Selecting a crystal by band gap from crystals of three elements

The task is to find, among 12 crystals of three elements, one with a band gap of 1.8 eV within 0.2 eV. Candidates are calculated one by one with WC in GPAW with local orbitals. The crystal structures were relaxed with PBEsol beforehand.

The mean atomic mass of the candidates, known in advance, is listed below.

```
candidate,mean atomic mass (u)
NbTlF8 (Amm2),44.93
MgCd2S3 (P3m1),57.55
W3PN2 (R32),101.75
NbGaF8 (Cmmm),31.46
TaFeSb (half-Heusler),119.52
AlInS3 (R3c),47.60
GaBN2 (R3m),27.14
NbAlF8 (Amm2),27.19
ScNbF8 (Amm2),28.98
W3P2N (R32),104.58
AlBN2 (R3m),16.45
ZnBeTe2 (P-4m2),82.40
```

For crystals of three elements, earlier results link a higher mean atomic mass to a smaller band gap in most cases. The choice of the next candidate follows this trend.

First comes AlInS3. Its band gap is 1.5 eV. The result is too low. A crystal with a lower mean atomic mass follows, NbTlF8 at 44.93 u, and gives 1.6 eV. Its result meets the target of 1.8 eV within the tolerance, and the search among the crystals ends.